**A wanted lattice parameter c for SnPbTeS (P4/mmm): finding the right pressure**

The task is to find the pressure at which SnPbTeS (P4/mmm) has a lattice parameter c of 6.16 Å, within 0.01 Å. For this, calculations are made with optB88-vdW in CP2K 2026.2. Runs are restricted to a fixed set of settings, namely 0, 1, 2 and 3 GPa.

At 0 GPa, the first run gives 6.28 Å. A value that is too high has been obtained. As pressure usually shortens the lattice parameters, the next run is made at 1 GPa. This run yields 6.24 Å.

A straight line through the last two runs reaches the target at about 3.0 GPa. The nearest setting available is 3 GPa, where 6.16 Å is obtained. With 6.16 Å at 3 GPa, the target of 6.16 Å is met, after three runs in total.